## The density of Ni3PtSi4 (Pm) as a function of pressure

In this example, runs with LDA in SIESTA 5.4.2 are made at different settings of pressure until the density of Ni3PtSi4 (Pm) lies within 0.010 g/cm³ of 8.418 g/cm³. Calculations are available only at the following settings: 0, 2.5, 5 and 7.5 GPa.

We begin at 0 GPa, which yields 8.133 g/cm³. The value so far is too low. Since pressure raises the density, the next setting is 5 GPa, which gives 8.328 g/cm³. A straight line through the last two runs reaches the target at about 7.3 GPa. The nearest available setting is 7.5 GPa, which gives 8.420 g/cm³. The target is reached within the tolerance after three runs, and the search ends here.